## A crystal with the wanted effective electron mass, picked from crystals of space group P3m1 that contain chlorine

Which of these 12 crystals of space group P3m1 that contain chlorine has an effective electron mass of 0.73 mₑ, give or take 0.03 mₑ? We work through them one by one with PBE runs in VASP 6.6.1. Below is the band gap per candidate, as found in earlier calculations.

| candidate | band gap (eV) |
|---|---|
| Na3BiSbCl9 | 2.543 |
| Li2CuBr2Cl | 1.795 |
| Cu2BrCl | 0.451 |
| K2CuBr2Cl | 1.303 |
| Na2LiBr2Cl | 4.288 |
| NaAgCl2 | 1.977 |
| Cs3SbAsCl9 | 2.504 |
| Tl3BiSbCl9 | 2.620 |
| AlCuNCl | 1.952 |
| CsAu3SbCl | 0.741 |
| Na2CuBr2Cl | 1.373 |
| LiAuCl2 | 1.283 |

Earlier results for crystals of space group P3m1 that contain chlorine show that those with a larger band gap mostly have a larger effective electron mass, which helps pick the next candidate. We started with K2CuBr2Cl. Its effective electron mass comes out at 0.38 mₑ. That falls short. Trying a larger band gap with Tl3BiSbCl9 (2.620 eV) gives 0.97 mₑ. Linear estimate: a band gap of about 2.084 eV. The nearest remaining candidate is NaAgCl2 at 1.977 eV, which gives 0.40 mₑ. Going by a linear estimate, the target sits at a band gap of about 2.349 eV. We ran Cs3SbAsCl9 (2.504 eV), the closest left, and got 0.73 mₑ. This one fits 0.73 mₑ within the tolerance, so the search ends here after four runs.